### Finding the biaxial strain in the (001) plane that gives CdSe (zinc blende) a set mean nearest-neighbour distance

At which biaxial strain in the (001) plane does CdSe (zinc blende) reach a mean nearest-neighbour distance of 2.614 Å, within 0.001 Å? Bond-order calculations in LAMMPS answer this. The calculations can be run at -1, -0.5, 0, +0.5 and +1 % and at no other setting.

The first run, at -1 %, gives 2.611 Å. Stretching a crystal usually moves its atoms apart. With the value too low, the search moves to 0 %, which gives 2.617 Å. A linear estimate puts the target at about -0.50 %, so -0.5 % is next and gives 2.614 Å. The result is close enough to 2.614 Å, so the search is complete after three runs.